The aim here is to find the biaxial strain in the (001) plane at which P3N5 (Imm2) has a mean nearest-neighbour distance of 1.673 Å, to within 0.001 Å, using PBEsol+D3(BJ) in SIESTA 5.4.2. Runs can be carried out at -2.4, -1.2, 0, +1.2 and +2.4 % but not in between or beyond these settings.

We start at 0 %, which gives 1.675 Å. So far the value is too high. Since stretching a crystal usually moves its atoms apart, the next run moves to the side that this points to, with -2.4 %, and gives 1.670 Å. A straight line through the last two runs reaches the target at about -1.0 %. The nearest available setting is -1.2 %, which gives 1.673 Å. Since this lies within the tolerance, no further runs are needed.

The table below lists all of these runs in the order in which they were made.

```
strain (%)  mean nearest-neighbour distance (Å)
0                                         1.675
-2.4                                      1.670
-1.2                                      1.673
```